The 11 crystals of space group P-43m considered here are calculated one at a time with PBEsol in FLEUR MaX-R8.1, until one gives a band gap of 1.586 eV within 0.090 eV. The calculations start from structures relaxed beforehand with PBE.

For all candidates the mean atomic mass is available in advance:

| candidate | mean atomic mass (u) |
|---|---|
| Ta3SiGe4 | 108 |
| Zn4SeS3 | 55 |
| GeC7 | 20 |
| Cu3AgBr4 | 77 |
| In4SbAs3 | 101 |
| Zr3TiO8 | 37 |
| In4As3P | 89 |
| Si4GeC3 | 28 |
| Ge7C | 65 |
| B4SbP3 | 32 |
| Sc3InN4 | 38 |

For crystals of space group P-43m, earlier calculations indicate that the band gap is mostly smaller where the mean atomic mass is higher. The selection of candidates follows this trend. Starting with In4As3P, one obtains 0.000 eV. The result falls short of the target. The next candidate is therefore Zn4SeS3, whose mean atomic mass is lower at 55 u, and it yields 1.602 eV. As the value meets the target of 1.586 eV within the tolerance, the search ends with this crystal.